This search uses PET-OMAD-S+D3(BJ) in UPET 0.3.1 to find out at which biaxial strain in the (10-10) plane the mean nearest-neighbour distance of ZnHgS2 (P3m1) comes to 2.355 Å, within 0.001 Å. For this, the options are -1, -0.5, 0, +0.5 and +1 %, with nothing outside that list.

The search opens with a run at 0 %. The result is 2.349 Å.

+0.5 % comes next, because the value is too low and stretching a crystal usually moves its atoms apart. This run gives 2.352 Å.

Using a straight line through the two latest runs, the estimate is about +1.00 %. The nearest setting available is +1 %. Result: 2.355 Å.

That is within tolerance of the target, so the search stops here after three runs.